The search varies the pressure until the Poisson's ratio of SrSe (rock salt) matches 0.255 within 0.003, using PBEsol in Quantum ESPRESSO. Runs are possible at 0, 2, 4 and 8 GPa only.

At 0 GPa, the first calculation gives 0.239.

The first result, from a setting at the end of the range, lies below the target. The remaining settings all lie on one side, and the search picks 4 GPa from them. This run returns 0.271.

A straight line through the last two runs reaches the target at about 2.0 GPa. The nearest available setting is 2 GPa, and it gives 0.255.

This result is close enough to 0.255, and the search ends after three runs.